The question here is which share of Sn replaced by Ti brings the lattice parameter a of SnO2 (rutile) to 4.6665 Å, within 0.0080 Å. I ran r2SCAN+D3(BJ) in the unnamed plane-wave code to find it. The available runs cover 0, 25, 50, 75 and 100 % and nothing in between.

The first run, at 25 %, gives 4.7071 Å. The value is too high. With a single run I cannot tell the direction, so I make a second run at 0 %, which gives 4.7469 Å. A straight line through the last two runs reaches the target at about 51 %. The nearest setting available is 50 %, which gives 4.6657 Å. That is within the tolerance, so I ended the search here after three runs.